The question was which of 12 crystals that contain barium has a formation energy of −1.684 eV/atom, within 0.100 eV/atom. We calculated the formation energy for one candidate at a time with PBEsol in VASP.

From earlier calculations we had the following values of mean nearest-neighbour distance for the candidates.

| candidate | mean nearest-neighbour distance (Å) |
|---|---|
| Ba2TiTe4 (I4/mmm) | 2.91 |
| BaNa6As (R-3m) | 3.18 |
| BaZnSi (P6_3/mmc) | 2.81 |
| BaCa3S4 (Pm-3m) | 2.93 |
| BaClF (P4/nmm) | 2.80 |
| BaCaTi2O6 (P4mm) | 2.06 |
| Ba8P4H2O (I4/mmm) | 2.78 |
| BaSc2SnO6 (P4/mmm) | 2.18 |
| BaTiS3 (P4mm) | 2.53 |
| Cs2BaSnI6 (P4/m) | 3.31 |
| BaHgTe2 (R-3m) | 3.19 |
| BaHfBi2O6 (R32) | 2.15 |

For crystals that contain barium, earlier results indicated that the formation energy is mostly higher where the mean nearest-neighbour distance is larger. The choice was guided by this.

1. For Ba8P4H2O, the first candidate, the result was −1.073 eV/atom.
2. Too high. The next candidate, BaTiS3, had a smaller mean nearest-neighbour distance of 2.53 Å and came out at −1.688 eV/atom.

This was the crystal we were looking for, so the search ended after two runs.